Here we search among 16 crystals of two elements for a density of 3.1 g/cm³. A result within 0.5 g/cm³ counts as a match. We calculate the candidates one after another with PBE in SIESTA. To guide the search, we can use the mean atomic mass, which is known for all candidates. Here it is:

```json
[
  {"candidate": "Fe2Co", "structure": "Fmmm", "mean atomic mass (u)": 56.87},
  {"candidate": "VO2", "structure": "I4_1/amd", "mean atomic mass (u)": 27.65},
  {"candidate": "Li3P", "structure": "P6_3/mmc", "mean atomic mass (u)": 12.95},
  {"candidate": "LuBr2", "structure": "fluorite", "mean atomic mass (u)": 111.59},
  {"candidate": "InCu", "structure": "WC type", "mean atomic mass (u)": 89.18},
  {"candidate": "Nb3W5", "structure": "Im-3m", "mean atomic mass (u)": 149.74},
  {"candidate": "La5Pb3", "structure": "P6_3/mcm", "mean atomic mass (u)": 164.52},
  {"candidate": "TlI", "structure": "CsCl type", "mean atomic mass (u)": 165.64},
  {"candidate": "TiSi2", "structure": "fluorite", "mean atomic mass (u)": 34.68},
  {"candidate": "IrRu", "structure": "P-3m1", "mean atomic mass (u)": 146.64},
  {"candidate": "SrBi", "structure": "Cmcm", "mean atomic mass (u)": 148.30},
  {"candidate": "Al2O3", "structure": "C2/c", "mean atomic mass (u)": 20.39},
  {"candidate": "TiMo", "structure": "Cmmm", "mean atomic mass (u)": 71.91},
  {"candidate": "CoPd", "structure": "WC type", "mean atomic mass (u)": 82.68},
  {"candidate": "LaY2", "structure": "P-6m2", "mean atomic mass (u)": 105.57},
  {"candidate": "CoSn2", "structure": "I4/mcm", "mean atomic mass (u)": 98.78}
]
```

Earlier calculations on crystals of two elements show a trend that guides our choice: crystals of this kind with a higher mean atomic mass mostly have a higher density. To begin, we calculate LaY2 and obtain a density of 5.1 g/cm³. Since the value exceeds the target, the next candidate should have a lower mean atomic mass. The calculation for CoPd, whose mean atomic mass is 82.68 u, gives 10.3 g/cm³. This is further from the target than before, which the rule of thumb did not predict for CoPd. Clearly, other things besides the mean atomic mass play a part. We keep searching. To bring the value down, a crystal with a lower mean atomic mass is needed. Li3P, with a mean atomic mass of 12.95 u, gives 1.4 g/cm³. Joining the last two results with a straight line points to a mean atomic mass near 26.27 u. We choose VO2, whose mean atomic mass of 27.65 u is closest, and get 4.2 g/cm³. A linear estimate from the last two results suggests a mean atomic mass of about 21.88 u. Among the crystals still left, Al2O3 is nearest, at 20.39 u. Its result is 2.8 g/cm³. That is within the tolerance, which means we have found the crystal we wanted.